# Target volume per atom for Ni4SiGe3 (Pmn2_1) and the strain along [001] under uniaxial stress that gets there

Runs with r2SCAN in VASP are used to pin down the strain along [001] under uniaxial stress at which the volume per atom of Ni4SiGe3 (Pmn2_1) equals 12.79 Å³, to within 0.01 Å³. Runs can only be done at -3, -1.5, 0, +1.5 and +3 %. Nothing in between is available.

A first calculation at 0 % comes out at 12.94 Å³. -3 % was chosen next because stretching a crystal usually gives it more volume and the last value was too high. It comes out at 12.79 Å³. -3 % gives 12.79 Å³, close enough to 12.79 Å³. Search closed after two runs.